**Search over pressure for a target basal-plane phonon-limited resistivity at 300 K of TaB2 (P6/mmm)**

The task is to find the pressure at which TaB2 (P6/mmm) has a basal-plane phonon-limited resistivity at 300 K of 10.43 μΩ cm, within 0.10 μΩ cm. The calculations use r2SCAN in the unnamed plane-wave code. Runs are possible only at 0, 2, 4 and 8 GPa.

The first run, at 0 GPa, gives 11.69 μΩ cm. The first run used a setting at one end of the range. Its value was too high. Only settings on one side remain. The next run uses 4 GPa. It gives 10.47 μΩ cm. The result is close enough to the target. No further runs are needed.